Of 8 crystals that contain tellurium, one was sought with a band gap of 2.143 eV, within 0.030 eV. The band gap was calculated candidate by candidate, using PBE+D3(BJ)+SOC in GPAW. Geometry: relaxed with PBEsol prior to the calculations recorded here. Before the runs, the mean atomic mass of all candidates was available, as follows.

| candidate | structure | mean atomic mass (u) |
|---|---|---|
| GaAuTeSe | R3m | 118 |
| InAuTeSe | R3m | 130 |
| CsRbTeSe4 | Cm | 95 |
| Rb2TeSe4 | C2/m | 88 |
| Cs2TeSe4 | C2/m | 101 |
| CdTe | zinc blende | 120 |
| CdCu2SnTe4 | I-42m | 109 |
| Li2Te | antifluorite | 47 |

Among crystals that contain tellurium, a higher mean atomic mass had mostly gone with a smaller band gap in earlier results. The search was steered by this.

1. The first crystal calculated was InAuTeSe, with a result of 0.000 eV.
2. Below target, so the search went to Li2Te, whose mean atomic mass of 47 u is lower. Result: 2.156 eV.

The value fell within the tolerance, so the search ended with this crystal.